**Candidates for a given band gap from crystals that contain gallium**

The question is which of 9 crystals that contain gallium has a band gap of 0.502 eV, within 0.030 eV. The band gap is calculated one candidate at a time with AM05 in SIESTA 5.4.2. All calculations start from structures that HSE06 had already relaxed. The following table gives the mean atomic mass of all candidates. These values were available before the search.

| candidate | mean atomic mass (u) |
|---|---|
| GaCuO2 (R-3m) | 41 |
| GaInCd4Ag2Se8 (Amm2) | 93 |
| Ga2TeSe2 (P1) | 85 |
| GaAgTe2 (I-42d) | 108 |
| GaCdCuS3 (Cc) | 57 |
| AlGaCu2Te4 (Pc) | 92 |
| GaCd2AgSe4 (I-42m) | 90 |
| AlGaAg2Te4 (Pc) | 103 |
| GaBN2 (P3m1) | 27 |

Among crystals that contain gallium, a higher mean atomic mass mostly goes with a smaller band gap. The search uses this rule to choose the next candidate. The calculation for GaInCd4Ag2Se8 comes first. It yields 0.388 eV. This is too low. A crystal with a lower mean atomic mass is next: GaCd2AgSe4, with 90 u. It gives 0.507 eV. This crystal meets the requirement. The search ends after two runs.